Adjusting the density of BP (zinc blende) by biaxial strain in the (001) plane

For BP (zinc blende), the task is to locate the biaxial strain in the (001) plane that gives a density of 2.95 g/cm³, with a tolerance of 0.01 g/cm³. The runs are done with GFN1-xTB in tblite 0.8.0. Runs exist for -2.4, -1.2, 0, +1.2 and +2.4 % and for no other settings, so the question has to be answered on this grid.

The search begins at 0 %, where the value is 2.90 g/cm³. As stretching a crystal usually lowers its density, and the present value is too low, the search moves towards -1.2 %. With this setting we obtain 2.95 g/cm³. This agrees with the target within the tolerance, which concludes the search.